# Locating a desired value of longitudinal speed of sound among crystals of three elements

Which of 8 crystals of three elements comes to a longitudinal speed of sound of 4.29 km/s, within 0.20 km/s, was determined through successive GFN1-xTB calculations in tblite, one candidate per run.

Earlier calculations give the volume per atom for each candidate, as shown below.

| candidate | structure | volume per atom (Å³) |
|---|---|---|
| In3AsP2 | Pmm2 | 27.03 |
| In3AsP2 | Cc | 27.02 |
| Ti4MoN3 | P6_3/mmc | 11.54 |
| In2AsP | P-4m2 | 27.24 |
| In4As3P | Cmm2 | 27.67 |
| Si2SnN4 | Imma | 9.66 |
| AlIn5P6 | P3m1 | 25.63 |
| ZrSi5N8 | Pm | 12.01 |

In earlier results for crystals of three elements, the longitudinal speed of sound mostly falls as the volume per atom rises, and this relation guided which candidate came next.

A calculation for AlIn5P6, the first candidate, yields 4.92 km/s. The value being too high, the search turns to In4As3P, which has a larger volume per atom (27.67 Å³). Its calculated value is 3.78 km/s. From the last two results, a linear estimate points to a volume per atom of about 26.76 Å³. Among the crystals not yet calculated, In3AsP2 (Cc) lies nearest, at 27.02 Å³, and gives 4.30 km/s. This crystal is therefore the one that was sought, and the search ended there.